**Which of the crystals that contain indium has the effective electron mass we are after**

Here is the search for an effective electron mass of 0.20 mₑ, within 0.01 mₑ, among 9 crystals that contain indium. Each candidate was calculated in turn with r2SCAN+D3(BJ) in the unnamed code. Here is the band gap for each candidate, taken from earlier calculations:

| candidate | band gap (eV) |
|---|---|
| In2Cu2SeS3 (C2) | 0.335 |
| GaIn4N5 (R-3m) | 0.764 |
| AlIn3N4 (Pm) | 0.759 |
| InSbS (C2/m) | 1.153 |
| InGeTe3 (R-3) | 0.899 |
| GaInS2 (P6_3mc) | 1.502 |
| ScZn3InO6 (R3m) | 1.863 |
| AlGa2InO6 (Cm) | 2.990 |
| Ga2InN3 (Cmc2_1) | 1.438 |

Earlier results for crystals that contain indium show that those with a larger band gap mostly have a larger effective electron mass as well, so I used that to guide the choice.

ScZn3InO6 came first and gave 0.26 mₑ.

Since the result was too high, I moved to a crystal with a smaller band gap, InSbS (1.153 eV), and got 0.20 mₑ.

That puts it within the tolerance, so I stopped the search with this crystal.